For B6PN5 (P-62m), the aim is to find the pressure at which the change in volume per atom becomes -9.3 %, within 0.4 %. This was done with GFN1-xTB, using tblite 0.8.0. I should say that runs are possible at 1.5, 3, 4.5 and 6 GPa and at nothing in between.

The first run, at 6 GPa, gave -13.7 %. Next comes 4.5 GPa, with a result of -11.7 %. The reason for this choice is that the first run, at an end of the available settings, gave a value that was too low, which leaves only one side open. Drawing a straight line through the last two results puts the target at roughly 2.7 GPa. The closest setting I could use was 3 GPa, and it gave -9.2 %. This result is close enough to -9.3 %, so no further runs are needed. The search took three runs in total.